Among 14 sheets that contain titanium, the task is to find one with a work function of 5.96 eV, within 0.04 eV. Candidates were run with rev-vdW-DF2 in VASP, one by one. Earlier calculations give the following values of mean nearest-neighbour distance for the candidates.

```
candidate             form  mean nearest-neighbour distance (Å)
TiFeCl6       single layer                               2.3737
TiTe2             2 layers                               2.7921
TiS2              2 layers                               2.4395
TiCrTe4       single layer                               2.7125
Zr2HfTiSe8        2 layers                               2.6331
Zr2TiSe6          2 layers                               2.6224
Ti2PTe2           2 layers                               2.5954
TiSnSe3S      single layer                               2.5322
HfTiSe2S2     single layer                               2.4978
TiSn2Se6          2 layers                               2.6371
TiPbTe3       single layer                               2.8768
Ti2MoSn2Se10  single layer                               2.5758
TiCrS4            2 layers                               2.3549
TiSeS         single layer                               2.4594
```

Earlier data on sheets that contain titanium point the way here. Those with a larger mean nearest-neighbour distance mostly show a smaller work function.

The first candidate is Ti2MoSn2Se10, whose work function comes out at 5.65 eV.

Since the value is too low, the next candidate should have a smaller mean nearest-neighbour distance. That is TiS2, at 2.4395 Å, and it yields 5.98 eV.

That settles it. This crystal is the one looked for, after two runs in total.